### Screening crystals of space group P3m1 for a given minimum optical phonon frequency

Using the unnamed code with r2SCAN, we calculate the minimum optical phonon frequency of one candidate at a time until one of the 12 crystals of space group P3m1 comes within 5 cm⁻¹ of 25 cm⁻¹.

Earlier calculations provide the bulk modulus for all candidates, listed here.

```
candidate,bulk modulus (GPa)
CuPdSnSb,100.7
AlGa5SbP5,79.7
Cd3TeSeS,48.8
GeSnPb4,34.5
MgCd5Se3S3,55.3
MgSnN2,126.5
Nb2WCN2,347.2
YAlInN3,195.4
Zr2MoC2N,259.9
HfWSi,161.4
Ag2RhIr,178.8
SiGe7,74.9
```

Earlier results for crystals of space group P3m1 show that those with a higher bulk modulus mostly have a higher minimum optical phonon frequency. We use this to guide the choice.

The search starts at Nb2WCN2, and the minimum optical phonon frequency we obtain is 153 cm⁻¹. Too high. We therefore choose AlGa5SbP5, with a lower bulk modulus of 79.7 GPa, and obtain 39 cm⁻¹. A straight line through the last two results puts the target at a bulk modulus of about 46.8 GPa. Of the candidates left, Cd3TeSeS comes nearest, with 48.8 GPa, and it gives 20 cm⁻¹. This result agrees with 25 cm⁻¹ within the tolerance, and the search ends with this crystal after three runs.